We look among 11 crystals that contain bismuth for one with a minimum direct gap of 1.864 eV, within 0.070 eV. Each candidate is calculated separately with PBEsol in GPAW. The crystal structures had been relaxed with PBE before these calculations. The mean atomic mass is already known for every candidate and is listed below.

```
candidate         mean atomic mass (u)
Ba2TaBiO6 (R-3)                  76.06
LaScAlBiO6 (R3)                  51.58
CuBiSCl2 (Cmcm)                  75.10
RbBiO2 (R-3m)                    81.61
KHf2BiO6 (Pmm2)                  70.11
CaBi2O4 (R3m)                    74.58
KHf2BiO6 (Amm2)                  70.11
YScBi2O6 (P3m1)                  64.78
LiTi2BiO6 (Pmm2)                 40.76
CaBi2O4 (Cmcm)                   74.58
LiZrTiBiO6 (Cm)                  45.10
```

In earlier work on crystals that contain bismuth, crystals with a higher mean atomic mass mostly had a smaller minimum direct gap. We rely on this trend, within crystals that contain bismuth, to pick the next candidate. For LiTi2BiO6, the first crystal we calculate, the minimum direct gap is 3.093 eV. The value exceeds the target, so YScBi2O6, with a higher mean atomic mass of 64.78 u, comes next and gives 1.835 eV. This crystal matches the target of 1.864 eV, and the search ends after two runs.